The pressure is adjusted until the volume per atom of Al2GaInN4 (I-4) lies within 0.030 Å³ of 11.644 Å³. Each run uses PET-OMAD-S as implemented in UPET. Only the settings 0, 2.5, 5, 7.5 and 10 GPa are accessible in the calculations.

The search begins at 0 GPa, which gives 11.815 Å³. The value obtained so far was too high. It is known that pressure lowers the volume per atom. The next run therefore used 5 GPa, on the side this points to. It gave 11.498 Å³. A straight line through the last two runs reaches the target at about 2.7 GPa. The nearest available setting is 2.5 GPa, which gives 11.651 Å³. This value is within the tolerance. The search ends after three runs.